Memo: volume per atom requirement and candidate selection among crystals of space group P4mm

Target: a volume per atom of 15.38 Å³, within 0.70 Å³, among 9 crystals of space group P4mm. Each candidate is calculated in turn with MACE-MPA-0 in MACE 0.3.16.

Already available for all candidates is the mean atomic mass, shown below.

| candidate | mean atomic mass (u) |
|---|---|
| CsRbICl | 95 |
| Au3Pt3W2 | 193 |
| Mg2ZnCuO4 | 30 |
| KIn2SbC | 81 |
| KScTaAlO6 | 39 |
| TiAlIrRu | 92 |
| AlCoRuGe | 65 |
| KTiO3 | 27 |
| FeCo3Ni3Pt | 75 |

Guided by earlier results for crystals of space group P4mm, where a higher mean atomic mass mostly came with a larger volume per atom, the search picks candidates accordingly.

Starting with KIn2SbC gives a volume per atom of 29.29 Å³.

Too high. Moving to a lower mean atomic mass, the next candidate is KTiO3 (27 u), which gives 15.56 Å³.

That matches the target of 15.38 Å³, and the search ends after two runs.